We have 14 point defects in crystals that contain selenium. We want one whose change in volume per atom is 4.126 %, give or take 0.200 %. The change in volume per atom comes from SevenNet-l3i5+D3(BJ) calculations in SevenNet, one crystal after another.

Here is the distance to the site's neighbours for each candidate, taken from earlier calculations.

| candidate | crystal structure | defect | mean distance to neighbours (Å) |
|---|---|---|---|
| MoSe2 | P6_3/mmc | 25% Ca | 2.8996 |
| Zn2TeSe | P3m1 | I-doped, cell of 36 atoms | 2.7639 |
| ZrSn3Se8 | P-3m1 | 4.17% I | 3.0569 |
| Cu2ZnSnSe4 | I-4 | Ge-doped, cell of 32 atoms | 2.4423 |
| BiSb3Te5Se | R3m | P-doped, cell of 30 atoms | 2.6611 |
| MoTeSe | P6_3mc | Sb-doped, +1% biaxial strain in the (0001) plane, cell of 24 atoms | 2.6948 |
| BaGa4Se7 | Pc | Sb-doped, cell of 24 atoms | 2.6007 |
| HfSnSeS3 | P3m1 | Nb-doped, cell of 24 atoms | 2.5665 |
| Ga2In2TeSe3 | P3m1 | 16.7% P | 2.5376 |
| Ga4Se3S | P3m1 | 6.25% Si | 2.3871 |
| Sn3SeS5 | P3m1 | 5% Cl | 2.7656 |
| PtSeS | P3m1 | Bi-doped, cell of 24 atoms | 2.8042 |
| BiSbTe2Se | Pm | 25% I | 3.4578 |
| Mo2Se3S | P3m1 | Sb-doped, cell of 24 atoms | 2.6987 |

Earlier results for point defects in crystals that contain selenium give a useful rule. A larger distance to the site's neighbours mostly comes with a larger change in volume per atom. So the distance to the site's neighbours guides the choice.

First candidate: ZrSn3Se8 with 4.17% I. Result: 2.521 %.

The result is below the target. Next: a crystal with a larger distance to the site's neighbours, namely BiSbTe2Se with 25% I (3.4578 Å). Result: 4.228 %.

So the search ends with this crystal, close enough to 4.126 %.